# Search over biaxial strain in the (0001) plane for a target strain normal to the plane of GaInAs2 (R3m)

The target was a strain normal to the plane of -0.5 %, within 0.1 %, for GaInAs2 (R3m), to be reached by choosing the biaxial strain in the (0001) plane. The calculations were done with PBEsol in GPAW 26.7.0. No runs were possible at settings other than -2, -1, +1 and +2 %.

The first calculation was done at -1 % and gave 0.6 %.

At this point the result was too high. It is known that a crystal that is stretched in a plane usually gets thinner across it, so the search moved to +2 %. This gave -1.2 %.

From the last two runs, a linear estimate placed the target near +0.8 %. The closest setting that could be used was +1 %, where the value was -0.6 %.

That value was close enough to -0.5 %, and the search stopped there, having taken three runs.